Calculations with MACE-MPA-0+D3(BJ), run in MACE 0.3.16, were used to find the biaxial strain in the (001) plane that brings the mean nearest-neighbour distance of LiMnO2 (P-1) to 1.9954 Å, allowing a deviation of 0.0010 Å. For this question the available runs cover -4.5, -3, -1.5 and 0 % only.

The search begins at -1.5 %, where the result is 1.9845 Å. So far the result is too low. It is known that stretching a crystal usually moves its atoms apart, so 0 % is the natural next step, and it gives 1.9954 Å. The result lies within the allowed deviation from the target, so the search ends after two runs.